The search covers 11 lead-doped crystals, of which one with a substitution energy of 4.58 eV, to within 0.20 eV, is required. Each candidate is calculated individually with MACE-MPA-0 in MACE 0.3.16. The table below lists the distance to the site's neighbours of each candidate, taken from earlier calculations.

```
candidate     crystal structure                             defect  mean distance to neighbours (Å)
Li7NbO6                      R3         Pb-doped, cell of 28 atoms                             2.32
ScGa2InO6                    R3         Pb-doped, cell of 40 atoms                             2.24
Bi2Sb2Te4SeS                  –  Pb-doped, sheet, cell of 20 atoms                             3.20
BiSbTe3                       –  Pb-doped, sheet, cell of 20 atoms                             3.24
BiSeI                      Pnma         Pb-doped, cell of 24 atoms                             3.14
AlGa3O6                      R3         Pb-doped, cell of 40 atoms                             2.19
Al4RuMo                    Cmmm         Pb-doped, cell of 36 atoms                             2.93
YAlIn2N4                     Pm         Pb-doped, cell of 32 atoms                             2.40
Ti                       P6/mmm         Pb-doped, cell of 36 atoms                             3.03
In2Ag9Au                 P4/mmm         Pb-doped, cell of 24 atoms                             3.04
AlBiO3                      R3c         Pb-doped, cell of 40 atoms                             2.56
```

The choice is guided by a trend in earlier results for lead-doped crystals: those with a larger distance to the site's neighbours mostly show a lower substitution energy. For Pb-doped AlGa3O6, the first candidate, the calculation yields 6.98 eV. Being too high, this value points to a crystal with a larger distance to the site's neighbours. Pb-doped AlBiO3, with 2.56 Å, is calculated next and gives 0.66 eV. A straight line through the preceding two results meets the target at a distance to the site's neighbours of approximately 2.33 Å. The candidate closest to this is Pb-doped Li7NbO6, with 2.32 Å, and it yields 4.68 eV. This crystal is therefore the one sought, and the search ends.